To find which of 9 crystals of space group P6_3/mmc reaches a minimum direct gap of 1.9 eV, to within 0.1 eV, the candidates go through PBE+D3(BJ) calculations in CP2K 2026.2 one at a time. These calculations start from structures that had already been relaxed with PBEsol.

We already have the mean atomic mass of each crystal, as listed here.

```
candidate,mean atomic mass (u)
Zn2GaInO5,43.92
Li3Sb,35.65
Li3P,12.95
SiO2,20.03
GaCuO2,41.32
Li3N,8.71
GeO2,34.88
SnO2,50.24
Li3As,23.94
```

Among crystals of space group P6_3/mmc, a higher mean atomic mass has mostly gone with a smaller minimum direct gap in earlier results, and the search uses this to pick candidates.

The first candidate is GeO2, with a minimum direct gap of 2.8 eV. The result lies above the target. We move to a crystal with a higher mean atomic mass, Zn2GaInO5 (43.92 u), and get 1.3 eV. A straight line through the last two results puts the target at a mean atomic mass of about 40.30 u. Of the crystals left, GaCuO2 comes nearest, at 41.32 u, and gives 1.7 eV. The last two results, taken along a straight line, suggest a mean atomic mass of about 40.02 u. Among the remaining candidates, Li3Sb with 35.65 u lies closest. Its result is 1.9 eV. This crystal meets the target, and the search stops here.